# Selection of crystals of space group Pm that contain phosphorus by Young's modulus

The question was which of 10 crystals of space group Pm that contain phosphorus had a Young's modulus of 67.3 GPa, within 7.0 GPa. It was answered by PET-MAD-S 1.6 calculations in UPET, one candidate after another.

Earlier calculations had already given the formation energy for every candidate, as shown in the following table.

```
candidate    formation energy (eV/atom)
NaLaZn3CdP4                      -0.699
Al3GaSb2AsP                      -0.389
Ta4Nb4As3P5                      -0.931
Ga4In2As5P                       -0.415
B8PN7                            -0.969
GaIn5Sb3P3                       -0.247
AlGa5As3P3                       -0.504
Zr4Al2SbP                        -0.810
Al6Sb3As2P                       -0.405
In2AsP                           -0.375
```

Candidates were chosen using a trend seen in earlier results for crystals of space group Pm that contain phosphorus, where a higher formation energy mostly came with a lower Young's modulus. The first calculation, for AlGa5As3P3, gave a Young's modulus of 109.5 GPa. Being too high, this pointed to a crystal with a higher formation energy. The choice was Ga4In2As5P, with -0.415 eV/atom, and it gave 89.7 GPa. A linear estimate from the last two results placed the target near a formation energy of -0.314 eV/atom. The closest remaining candidate was In2AsP, at -0.375 eV/atom, which gave 69.9 GPa. The search ended here, since this crystal was the one being looked for.